At which strain along [100] under uniaxial stress does the density of TaNb3P4 (C2) reach 7.810 g/cm³, within 0.008 g/cm³? I answer this with PBEsol calculations in VASP. Runs are possible at -2, -1, 0, +1 and +2 %, and at no settings outside this list.

At +1 %, the first calculation yields 7.767 g/cm³. So far the result has been too low. Stretching a crystal usually lowers its density, which is why I chose 0 % for the next run. The result was 7.807 g/cm³. With that, the target is met and no further runs are needed.